### Screening crystals of space group R32 for a specified elastic constant C11

Task: search 11 crystals of space group R32 for an elastic constant C11 of 217.7 GPa within 20.0 GPa, running HSE06 in the unnamed plane-wave code for one candidate at a time.

From earlier calculations, the candidates have the following values of volume per atom.

| candidate | volume per atom (Å³) |
|---|---|
| Al2Ru3Mo3 | 14.2 |
| Ta2VN3 | 10.0 |
| Pd3Se2 | 18.8 |
| TaV2N3 | 9.2 |
| TaMo2N3 | 10.1 |
| VMo2N3 | 9.3 |
| TaW2N3 | 10.2 |
| Al5Mo | 15.2 |
| Al2W3Mo3 | 15.1 |
| VW2N3 | 9.5 |
| TaNb2N3 | 10.7 |

Use the trend found earlier for crystals of space group R32: a larger volume per atom mostly means a lower elastic constant C11. First, TaNb2N3. Its elastic constant C11 comes out as 672.8 GPa. Since the value is too high, Pd3Se2 follows, its volume per atom being larger at 18.8 Å³. It yields 145.3 GPa. The result is below the target, so we move to a smaller volume per atom and take Al2W3Mo3, at 15.1 Å³. Result: 448.8 GPa. Too high, so the next pick has a larger volume per atom: Al5Mo, 15.2 Å³, giving 229.2 GPa. This is the crystal sought, found after four runs.